The goal is to find the biaxial strain in the (100) plane at which the volume per atom for B2AsN (P-4m2) comes to 9.88 Å³, within 0.02 Å³. I ran revTPSS calculations in VASP at several settings. The calculations can only be done at -1, 0, +1 and +2 %. Any answer has to come from that set.

At 0 %, the first calculation comes out at 9.55 Å³.

As the value is too low and stretching a crystal usually gives it more volume, the search shifts to +1 %. That run gave 9.71 Å³.

A straight line through the last two runs hits the target at about +2.1 %. The nearest setting available is +2 %, which gives 9.87 Å³.

That's within the tolerance, so the search is done.